Locating the pressure at which CuO (rock salt) attains a prescribed maximum zone-centre phonon frequency without LO shift

We ask what pressure brings the maximum zone-centre phonon frequency without LO shift of CuO (rock salt) to 404 cm⁻¹, allowing a deviation of 3 cm⁻¹. The answer is sought through calculations with PBEsol in the unnamed code. At our disposal are runs at the settings 0, 4, 8, 12 and 16 GPa and at no others, and it is within this set that the answer has to be found.

The first run, at 4 GPa, gives 389 cm⁻¹.

The value so far lies below the target, but one run alone does not reveal the direction in which to move, so a second is made at 8 GPa, giving 404 cm⁻¹. That is close enough to 404 cm⁻¹, so no further run is needed.